For LaLuAl2O6 (R32), the aim is a minimum direct gap of 4.962 eV, within 0.003 eV. The question is what biaxial strain in the (0001) plane gets there, and PBEsol calculations in ABINIT answer it. Here the choice is restricted: a run can be set up at -1.2, 0, +1.2 and +2.4 %, but nowhere else.

Starting at 0 %, the calculation gives 4.953 eV. Since the result falls short and one run cannot tell the direction, another run at +2.4 % is made. The result is 4.796 eV. Moving that way only made things worse. On the other side, at −1.2 %, the value is 4.960 eV. That meets the target within the tolerance, so no further runs are needed.

For reference, the following table collects each run from the account above, in the order it was done.

```
strain (%)  minimum direct gap (eV)
0                             4.953
2.4                           4.796
−1.2                          4.960
```